Density of states near the Fermi level among crystals of space group P-6m2 that contain tin

We look for a density of states near the Fermi level of 0.298 states/eV per atom, within 0.020 states/eV per atom, among 15 crystals of space group P-6m2 that contain tin. Each candidate gets its own PBE calculation in the unnamed code.

For each candidate, the volume per atom is known from earlier calculations. The table shows these values.

| candidate | volume per atom (Å³) |
|---|---|
| Ag2SnBi | 24.24 |
| Cr3Fe3Sn2 | 14.27 |
| Mg6AlSn | 21.92 |
| SiSn | 27.55 |
| Mn3Fe3Sn2 | 13.88 |
| InAg2Sn | 22.16 |
| Ni3CuSn2 | 14.47 |
| Mn6SnBi | 14.38 |
| V3Fe3Sn2 | 14.72 |
| GaAg2Sn | 20.46 |
| Co4GeSn | 12.80 |
| Cu5Sn3 | 17.39 |
| ZnSnO2 | 15.82 |
| Fe3Mo3Sn2 | 15.95 |
| CuAuSn2 | 21.51 |

We rely on a trend seen in crystals of space group P-6m2 that contain tin. There, the density of states near the Fermi level is mostly lower when the volume per atom is larger. The trend applies only to crystals of space group P-6m2 that contain tin. The search begins with InAg2Sn. The result is 0.398 states/eV per atom. This is too high. The next candidate should have a larger volume per atom. Ag2SnBi, at 24.24 Å³, gives 0.390 states/eV per atom. The result is above the target, so we pick a crystal with a larger volume per atom. This is SiSn, with 27.55 Å³. It yields 0.298 states/eV per atom. This crystal is the one we were looking for. The search ends after three runs.